## Tuning the density of KTaSO2 (P4/mmm) by pressure

The question was at which pressure the density of KTaSO2 (P4/mmm) reached 6.397 g/cm³, within 0.040 g/cm³. I answered it with calculations using SevenNet-l3i5 in SevenNet. Only the settings 0, 5, 10, 15 and 20 GPa were available for runs, so I could not check anything in between.

My first run was at 10 GPa. It gave 6.217 g/cm³. Since pressure raises the density and the current value was too low, the next run went to 20 GPa. That run gave 6.577 g/cm³. Drawing a straight line through the last two results put the target at roughly 15.0 GPa, so I ran the closest available setting, 15 GPa. It gave 6.402 g/cm³. The result was within the tolerance, which ended the search after three runs.